The mean nearest-neighbour distance of WMoSe4 (P-6m2) should come to 2.54 Å, within 0.01 Å. I search over the share of Se replaced by S, with MACE-MPA-0+D3(BJ) in MACE 0.3.16. The available settings are 0, 25, 50, 75 and 100 %, and nothing in between.

I begin with 50 % and get 2.45 Å.

Too low. One run does not show which way to go, so I try 100 %. It gives 2.41 Å.

Wrong direction. I go to the other side, 0 %. It gives 2.54 Å.

That is within the tolerance, so I stop here.